Take 12 crystals of space group I-4. We look for a band gap of 1.801 eV, with a tolerance of 0.200 eV. We calculate one crystal after another with r2SCAN in the unnamed plane-wave code. Earlier calculations already give the volume per atom for each candidate. The table shows them.

```
candidate    volume per atom (Å³)
MgCdSn2P4                  25.256
InAu2BS4                   19.849
Si2Ge4SnPb                 25.210
Ca2SiGeN4                  12.536
ZnCuAgSnSe4                24.665
Zn2GaPN4                   10.595
AgSiBO4                    11.207
Hf2NbAlO8                  10.521
BeSO4                      11.633
Zn2GePbP4                  21.822
Al2CuAuS4                  19.553
Al5AsP4                    20.991
```

We can lean on earlier results for crystals of space group I-4. In those, the band gap is mostly smaller where the volume per atom is larger. So we pick candidates with that in mind. First up is Hf2NbAlO8, which gives 3.475 eV. The value is above the target. Next comes a crystal with a larger volume per atom: Ca2SiGeN4, at 12.536 Å³. Its result is 4.314 eV. With Ca2SiGeN4, we got further from the target. The rule of thumb did not hold here. The volume per atom clearly is not the whole story. Result too high. Next candidate Al2CuAuS4, volume per atom 19.553 Å³, larger than before. Result 1.694 eV. That result falls inside the tolerance. The search ends here with this crystal, after three runs.